For Al4Ga4AsP7 (P3m1), the strain along [0001] under uniaxial stress is adjusted until the calculated transverse strain lies within 0.020 % of 0.135 %. All runs use PET-OMAD-S in UPET. Calculations are available only at the following settings: -1, -0.5, +0.5 and +1 %.

A first calculation at +1 % returns -0.206 %. Present result: too low. Relevant relation: a crystal that is stretched in one direction usually shrinks across it. Next setting: +0.5 %. Result at +0.5 %: -0.109 %. The last step moved in the right direction but not far enough, so the next run is at -0.5 %, further on. It gives 0.090 %. The previous step did not go far enough, so the setting is moved on in the same direction, to -1 %. This gives 0.192 %. None of the available settings gives a result within the tolerance of the target value. The results for -1 % and -0.5 %, which are neighbours, enclose 0.135 %. The closer one belongs to -0.5 % and amounts to 0.090 %. Linear interpolation places the target at about -0.72 %.

The runs are summarized in the following table, in chronological order.

```
strain (%)  transverse strain (%)
1                          -0.206
0.5                        -0.109
-0.5                        0.090
-1                          0.192
```